The task is to find the biaxial strain in the (001) plane at which the Fermi velocity of TiGa3 (I4/mmm) reaches 5.711 ×10⁵ m/s, within 0.020 ×10⁵ m/s. r2SCAN calculations in the unnamed code provide the answer. The available runs cover -0.5, 0, +0.5 and +1 % and no settings in between.

The search begins at 0 %, which gives 6.027 ×10⁵ m/s. Too high. Since one point does not fix the direction, a second run at +0.5 % follows and yields 5.866 ×10⁵ m/s. The linear estimate from the last two runs puts the target near +0.98 %. We run the closest setting, +1 %, and get 5.711 ×10⁵ m/s. This is close enough to 5.711 ×10⁵ m/s to meet the tolerance, so no further runs follow.